Finding a target Young's modulus among crystals of three elements

Among 12 crystals of three elements, which one has a Young's modulus of 186 GPa to within 20 GPa? We calculate the Young's modulus with LDA in the unnamed code, taking one candidate at a time. Earlier calculations provide the volume per atom of every candidate. These values are collected in the following table.

| candidate | volume per atom (Å³) |
|---|---|
| HfTa2C3 (Immm) | 11.09 |
| Ga2BP3 (Cc) | 16.37 |
| Mg5CdTe6 (C2) | 25.71 |
| BaSeS (Cc) | 29.10 |
| Zn5CdO6 (P3m1) | 11.93 |
| CaSeS (Cc) | 22.24 |
| WMo2Sn6 (C222) | 18.72 |
| MgZnO2 (P3m1) | 11.38 |
| YIn3N4 (Pm-3m) | 12.74 |
| HfTi3N4 (Pm-3m) | 9.69 |
| SrSeS (Cc) | 25.36 |
| LuTaO4 (Pc) | 11.62 |

Earlier results for crystals of three elements show that those with a larger volume per atom mostly have a lower Young's modulus. We use this to guide the choice among the candidates. Starting with BaSeS, we obtain a Young's modulus of 35 GPa. Too low. Following the rule of thumb, we move to a smaller volume per atom and calculate CaSeS (22.24 Å³), which gives 64 GPa. Since the value is too low, we choose Ga2BP3, which has a smaller volume per atom of 16.37 Å³. The calculation yields 187 GPa. Since the result falls within the tolerance, the search ends with this crystal.